The task is to find, among 13 films that contain zinc, a crystal whose band gap is 1.043 eV, allowing a deviation of 0.080 eV. We calculate the candidates one after another with PBE in GPAW. For each candidate, the mean nearest-neighbour distance is known from earlier calculations and is shown below.

```
candidate,crystal structure,film,mean nearest-neighbour distance (Å)
ZnHgSeS(11-20),P3m1,6.2 Å,2.39
ZnSiN2(11-20),R-3m,8.5 Å,1.86
Zn2Si2SbAsP2(11-20),–,"8 Å, Sb at the surface",2.34
Zn2CdO3(010),Imm2,20.4 Å,2.01
ZnCdO2(11-20),R3m,5.1 Å,1.96
ZnSO4(100),I-4,10.0 Å,1.56
ZnCo3Si5(11-20),P3m1,5.7 Å,2.31
ZrHfZn2(110),P4mm,6.5 Å,2.78
MgZnO2(11-20),R3m,8.2 Å,1.94
Ba3Zn2As4(010),C2/m,4.5 Å,2.69
ZnSnAsP(010),Cc,8.2 Å,2.44
ZnNi2Cu(110),Heusler,4.0 Å,2.45
Zn2TeS(11-20),R3m,8.2 Å,2.39
```

Within films that contain zinc, earlier results show that the band gap is mostly smaller when the mean nearest-neighbour distance is larger. This observation guides the choice that follows.

To begin with, we calculate ZnSO4(100) and find a band gap of 4.288 eV. We are above the target, so we look for a larger mean nearest-neighbour distance. The choice falls on ZnNi2Cu(110), with 2.45 Å, which gives 0.000 eV. If we draw a straight line through the last two results, we expect the target near a mean nearest-neighbour distance of 2.23 Å. The closest remaining crystal is ZnCo3Si5(11-20) (2.31 Å), which yields 0.000 eV. Because this is too low, the next run is for Zn2CdO3(010), a crystal with a smaller mean nearest-neighbour distance (2.01 Å). It yields 0.501 eV. Since the value is too low, the next candidate should have a smaller mean nearest-neighbour distance. We take MgZnO2(11-20) (1.94 Å) and find 1.906 eV. Because this is too high, the next run is for ZnCdO2(11-20), a crystal with a larger mean nearest-neighbour distance (1.96 Å). It yields 1.079 eV. Since the value lies within the tolerance, this is the crystal we set out to find. In total the search required six runs.